The question is at which biaxial strain in the (0001) plane the volume per atom of Si5SnC6 (R3) reaches 11.823 Å³. A tolerance of 0.030 Å³ is allowed. Calculations with GFN1-xTB in tblite 0.8.0 answer it. The available settings are -1.6, -0.8, 0, +0.8 and +1.6 %. No others can be used.

We start at 0 %. The result is 11.575 Å³. The value so far is too low. We know that stretching a crystal usually gives it more volume. The next setting is therefore +0.8 %. It gives 11.727 Å³.

Draw a straight line through the last two points. It meets the target near +1.31 %. At +1.6 %, the closest setting, we get 11.882 Å³. The target 11.823 Å³ lies between the results for +0.8 % and +1.6 %. No setting exists between these two. Neither result is within the tolerance. The best available is +1.6 %, giving 11.882 Å³. A line through both results meets the target at roughly +1.30 %.

Each run described above appears once in the next table. The rows follow the order of the calculations.

```
strain (%),volume per atom (Å³)
0,11.575
0.8,11.727
1.6,11.882
```